I searched 15 crystals of three elements for one with a density of 2.26 g/cm³, allowing 0.50 g/cm³ either way. The density of each candidate came from a separate PBEsol calculation in VASP 6.6.1.

The mean atomic mass of every candidate was known beforehand. Here it is:

<table>
<tr><th>candidate</th><th>structure</th><th>mean atomic mass (u)</th></tr>
<tr><td>Ti4H3F5</td><td>P-43m</td><td>24.12</td></tr>
<tr><td>Ga3P2N</td><td>Cc</td><td>47.52</td></tr>
<tr><td>CoNiPd</td><td>P-3m1</td><td>74.68</td></tr>
<tr><td>CoNiRu</td><td>Imm2</td><td>72.90</td></tr>
<tr><td>SrAgP</td><td>P6_3/mmc</td><td>75.49</td></tr>
<tr><td>DyScTe2</td><td>R-3m</td><td>115.66</td></tr>
<tr><td>AlAuPd6</td><td>P4/mmm</td><td>107.81</td></tr>
<tr><td>TaWN2</td><td>Imm2</td><td>98.20</td></tr>
<tr><td>TaRh2Ir</td><td>P4/mmm</td><td>144.75</td></tr>
<tr><td>RbSnCl3</td><td>P2_1/m</td><td>62.11</td></tr>
<tr><td>Al3In2P5</td><td>R3m</td><td>46.55</td></tr>
<tr><td>YNi2Rh3</td><td>Cmmm</td><td>85.84</td></tr>
<tr><td>CoNi2Sn6</td><td>Immm</td><td>98.73</td></tr>
<tr><td>KNaF2</td><td>R-3m</td><td>25.02</td></tr>
<tr><td>K3ZnH5</td><td>I4/mcm</td><td>20.86</td></tr>
</table>

Among crystals of three elements, a higher mean atomic mass has mostly gone with a higher density in earlier results. I used that to guide the choice.

1. Starting with TaRh2Ir, the calculated density is 16.72 g/cm³.
2. The value is too high. Going to a lower mean atomic mass leads to KNaF2 at 25.02 u, which gives 2.70 g/cm³.

That is close enough to 2.26 g/cm³, so the search stops with this crystal.